The target is a formation energy of -0.272 eV/atom, with a tolerance of 0.030 eV/atom. The candidates are 12 crystals of space group Cm. The formation energy comes from r2SCAN+D4 calculations in VASP, one crystal at a time. The table lists the mean nearest-neighbour distance of each candidate, taken from earlier calculations.

```
candidate,mean nearest-neighbour distance (Å)
Al5SbAs5P,2.4441
Al4AsN3,1.9645
Al5InAs5P,2.4418
Si2TeS3,2.1961
Al5GaAs5P,2.4208
Al4PN3,1.9519
MgCd2Te2Se,2.6692
GaSb3Te2Se2S2,2.6463
GaSb3Te2S4,2.5868
Si2Te3S,2.3345
GaSb3Te2Se4,2.7284
Al4SbN3,1.9642
```

Among crystals of space group Cm, those with a larger mean nearest-neighbour distance mostly have a higher formation energy. The search uses this as a guide. The first candidate is Al5SbAs5P. Its formation energy comes out at -0.403 eV/atom. The value falls short. Moving to a larger mean nearest-neighbour distance, the next candidate is GaSb3Te2S4 (2.5868 Å). It gives -0.305 eV/atom. Linear estimate from the last two results: mean nearest-neighbour distance of about 2.6349 Å. Nearest remaining candidate: GaSb3Te2Se2S2, at 2.6463 Å. Result: -0.266 eV/atom. The search ends with this crystal, after three runs. Its result is within the tolerance.